This search goes through 13 point defects in crystals that contain nitrogen to find one with a change in volume per atom of 2.648 % within 0.200 %. Candidates are calculated one by one using r2SCAN in VASP 6.6.1. Earlier calculations give the distance to the site's neighbours for each of the candidates, as listed below.

```
candidate,crystal structure,defect,mean distance to neighbours (Å)
HfTi3N2,Amm2,8.33% Sn,2.3826
ZrHf3N4,Pm-3m,"S-doped, cell of 32 atoms",2.4660
Si2GeN4,Pm,6.25% C,1.8386
Ta2Nb3VN6,P3m1,16.7% O,2.2843
Ga6PN5,P3m1,"O-doped, cell of 36 atoms",2.0693
SrMg2N2,P-3m1,"C-doped, cell of 30 atoms",2.2742
InN,wurtzite,"Ga-doped, cell of 36 atoms",1.9912
HfGe5N8,I-4,"Al-doped, cell of 28 atoms",1.9087
Mg2InSbN4,Pmn2_1,"Ge-doped, cell of 32 atoms",1.8774
HfTi2CN2,Imm2,"Pb-doped, cell of 30 atoms",2.3650
Ti7C3N4,R3m,25% S,2.5161
Nb3MoN4,P-6m2,6.25% C,2.1936
Hf2TiCN2,P-3m1,"Nb-doped, cell of 24 atoms",2.2560
```

We can use a trend from earlier results here. For point defects in crystals that contain nitrogen, those with a larger distance to the site's neighbours mostly also have a larger change in volume per atom.

1. The search begins with Al-doped HfGe5N8. Its change in volume per atom is 0.167 %.
2. Since the result is too low, the next candidate should have a larger distance to the site's neighbours. We take O-doped Ga6PN5 (2.0693 Å) and get 1.246 %.
3. The last two results give a linear estimate of about 2.2780 Å for the distance to the site's neighbours. Of the crystals still left, C-doped SrMg2N2 is closest at 2.2742 Å. Its result is 1.480 %.
4. The value is below the target, so we go to a larger distance to the site's neighbours. HfTi3N2 with 8.33% Sn, with 2.3826 Å, gives 2.321 %.
5. A linear estimate from the last two results points to a distance to the site's neighbours of roughly 2.4247 Å. The closest candidate left is S-doped ZrHf3N4, at 2.4660 Å, which gives 3.155 %.

After five runs, the search ends without a match. Going by the results so far and the rule we used to choose candidates, the crystal we want should have a distance to the site's neighbours between 2.3826 Å and 2.4660 Å, but none of the untried candidates falls in that range. The closest result was the one for HfTi3N2 with 8.33% Sn, at 2.321 %.